The goal is a density of 6.690 g/cm³ for Zr (hcp), within 0.010 g/cm³. We change the pressure and calculate the density with PBE, using GPAW. You can run the calculation at 0, 1.5, 3 and 4.5 GPa, but at no other setting.

At 0 GPa, the first run gives 6.493 g/cm³.

The current value is too low. Because pressure raises the density, the next setting is 1.5 GPa. This run gives 6.596 g/cm³.

We draw a straight line through the last two results. It meets the target at about 2.9 GPa. We run at 3 GPa, the closest setting we have, and get 6.696 g/cm³.

That meets the target of 6.690 g/cm³. No more runs are needed.